**Screening films that contain tin for a target electron affinity**

This brief records a search among 13 films that contain tin for an electron affinity of 3.121 eV (tolerance 0.100 eV). Each candidate is calculated in turn with GPAW at the WC level. The structures used here are those obtained from an earlier relaxation with PBEsol.

The table below lists the band gap of each candidate, taken from previous calculations.

```
candidate          crystal structure                     film  band gap (eV)
Ba2SnO4(001)                       –  13 Å, Ba at the surface           2.51
SiSn(100)                       Ama2          8.4 Å, H-capped           1.06
Si2Sn(100)                  I4_1/amd          6.1 Å, H-capped           0.82
SnS(010)                        Pnma                    8.0 Å           1.06
SnO2(001)                     rutile                    8.0 Å           0.58
Sn2Pb3Te3Se2(010)               Imm2                   12.5 Å           0.53
Si5Sn(010)                      Imm2          5.9 Å, H-capped           1.14
Zr3Sn2O10(110)                     –   7 Å, Sn at the surface           2.62
BaSnPbO4(001)                      –  13 Å, Pb at the surface           2.33
Sn2PbSe3(001)                      –   9 Å, Sn at the surface           0.23
SnPbTe2(11-20)                  R-3m                    4.5 Å           0.91
SnGeSiC(11-20)                  P3m1                    7.4 Å           0.26
GeSnO4(010)                     Cmmm                    9.8 Å           0.85
```

Previous calculations on films that contain tin show that a smaller electron affinity is mostly found together with a larger band gap. The next candidate is chosen with this in mind.

SnGeSiC(11-20) is calculated first. Its electron affinity is 4.335 eV.

The last value being too high, SiSn(100) follows, with a larger band gap of 1.06 eV. It returns 3.449 eV.

A linear estimate places the target at a band gap of about 1.36 eV. The closest remaining choice, Si5Sn(010) with 1.14 eV, returns 3.135 eV.

This crystal therefore meets the requirement, and the search concludes after three runs.